At what share of Pd replaced by In does the lattice parameter c of SrPd2As2 (P4/mmm) come to 5.8650 Å, within 0.0300 Å? To answer this, we carried out PBE calculations with the unnamed plane-wave code. The setting can take only the values 0, 8.33, 12.5 and 25 %, and no other values were available for the calculations.

At 8.33 %, the first calculation yields 5.7556 Å. The value is below the target. Since one run alone cannot tell us which way to go, we tried 25 % next and obtained 6.1005 Å. Fitting a straight line to the last two points gives an estimate of about 13.6 %. The next run is at the nearest available setting, 12.5 %, and gives 5.8626 Å. The run at 12.5 % gives 5.8626 Å, which is close enough to 5.8650 Å. This took three runs in all.